Target: a density of 6.75 g/cm³ (tolerance 0.01 g/cm³) for TiTaSi4 (P2_1/m), adjusted through the biaxial strain in the (001) plane. Method: LDA, VASP 6.6.1. Calculations are available only at -1, -0.5, 0, +0.5 and +1 %.

At 0 %, the first calculation yields 6.70 g/cm³.

The value obtained so far is too low, and stretching a crystal usually lowers its density. The search therefore moved to −0.5 %, where the result is 6.75 g/cm³.

This is within the tolerance, and the search ends after two runs.